Target: a volume per atom of 20.8 Å³ (within 0.1 Å³) for NbInS4 (Cmmm). The pressure is varied and each setting is calculated with PBE in VASP. The entries for this crystal cover 0, 2, 4, 6 and 8 GPa and no other settings.

At 0 GPa, the starting point, the result is 23.1 Å³. The current result is too high, and pressure lowers the volume per atom. The search therefore moves to 4 GPa. This gives 21.7 Å³. A linear estimate through the last two points gives about 6.6 GPa, so the next run is at 6 GPa. It yields 21.3 Å³. By linear estimate from the last two runs, the target lies near 8.5 GPa. The run at 8 GPa, the closest setting available, gives 20.8 Å³. The result meets the target of 20.8 Å³ within the tolerance. The search is complete.